At which biaxial strain in the (110) plane does CdZnS2 (P-4m2) reach an in-plane stress of 1.054 GPa, within 0.100 GPa? Stillinger-Weber calculations in LAMMPS 22 Jul 2025 answer this. The search is restricted to the settings -1, -0.5, +0.5 and +1 %.

Start at +0.5 %, which gives 0.524 GPa. So far the value is too low, and more stretching needs more tensile stress. This points to +1 %, giving 1.006 GPa. This lies within the tolerance. Done after two runs.